**Screening crystals that contain selenium for a target band gap**

For 10 crystals that contain selenium I look for a band gap of 2.898 eV, allowing 0.080 eV. The band gap is calculated in VASP with DD-PBE0, one candidate after another. Before these calculations I relaxed the crystal structures with a different method, r2SCAN. Known beforehand is the mean atomic mass of each candidate. It is listed here.

\begin{tabular}{lrr}
\hline
candidate & structure & mean atomic mass (u) \\
\hline
Al4SeC2S & I-4 & 30.4 \\
LaAlSe3 & R-3c & 80.6 \\
Al2TeSe4 & I4/m & 71.1 \\
BeSe & zinc blende & 44.0 \\
Ga2TeSe2 & I4\_1md & 85.0 \\
Ga4Te2SeS3 & Cm & 70.9 \\
MgSe & zinc blende & 51.6 \\
Ga2TeSeS & Cc & 75.6 \\
MgBeSe2 & P-4m2 & 47.8 \\
SeO2 & P2\_12\_12\_1 & 37.0 \\
\hline
\end{tabular}

Among crystals that contain selenium, a higher mean atomic mass has mostly gone with a smaller band gap in earlier results. I let this guide which candidate to try.

Beginning with BeSe, I get 3.643 eV. The value exceeds the target. Next comes MgSe, with a higher mean atomic mass of 51.6 u, and it gives 4.018 eV. This goes against the rule: MgSe lies further from the target than before. So mean atomic mass alone does not settle the matter, and I continue. Since the result lies above the target, I choose a candidate with a higher mean atomic mass. It is Ga4Te2SeS3 (70.9 u), and the result is 2.929 eV. With this result the crystal matches the target, and I stop.